## Dependence of the mean nearest-neighbour distance of GaCuO2 (Cmc2_1) on pressure

Question: at which pressure does the mean nearest-neighbour distance of GaCuO2 (Cmc2_1) reach 1.856 Å, within 0.001 Å? The answer is obtained from PBEsol calculations in Quantum ESPRESSO 7.5. Calculations are available only at 0, 2.5, 5, 7.5 and 10 GPa.

The first run, at 0 GPa, gives 1.874 Å. The result is too high. The next setting, 5 GPa, was taken on the side indicated by the fact that pressure usually brings the atoms closer together. It gave 1.862 Å. A straight line through the last two runs reaches the target at about 7.5 GPa. The nearest available setting is 7.5 GPa, which gives 1.856 Å. The deviation from the target 1.856 Å is within the tolerance, so the search stops here.